## Finding a crystal of chosen formation energy among crystals that contain magnesium

One candidate at a time, the formation energy of 10 crystals that contain magnesium is calculated with LDA in CP2K until one comes to -1.076 eV/atom within 0.040 eV/atom. Earlier calculations supply the mean nearest-neighbour distance for the candidates, tabulated here.

```
candidate          mean nearest-neighbour distance (Å)
MgHgTeSe (P4/mmm)                                 2.87
MgGaCu2 (I-4m2)                                   2.64
MgCdSe2 (Cm)                                      2.57
MgZnCd2O4 (R3m)                                   2.01
MgCdI2Br2 (Pmm2)                                  2.64
Mg3HgS4 (P-4m2)                                   2.45
MgO (zinc blende)                                 1.97
MgI2 (P4/mmm)                                     2.79
MgCdHgSe3 (P3m1)                                  2.60
Mg3HgSe2S2 (P3m1)                                 2.49
```

For crystals that contain magnesium, earlier data link a larger mean nearest-neighbour distance to a higher formation energy in most cases, and this steers the selection. Starting with MgZnCd2O4, the calculated formation energy is -1.590 eV/atom. The last result is too low, so a crystal with a larger mean nearest-neighbour distance comes next: Mg3HgS4, at 2.45 Å. It gives -1.137 eV/atom. A linear estimate from the last two results places the target near a mean nearest-neighbour distance of 2.51 Å. The closest remaining candidate is Mg3HgSe2S2, at 2.49 Å, which gives -1.012 eV/atom. Search closed without a match. On the results so far and the rule guiding the search, the wanted crystal should have a mean nearest-neighbour distance between 2.45 Å and 2.49 Å, but none of the untried candidates falls within that range. The nearest result was that of Mg3HgS4, at -1.137 eV/atom.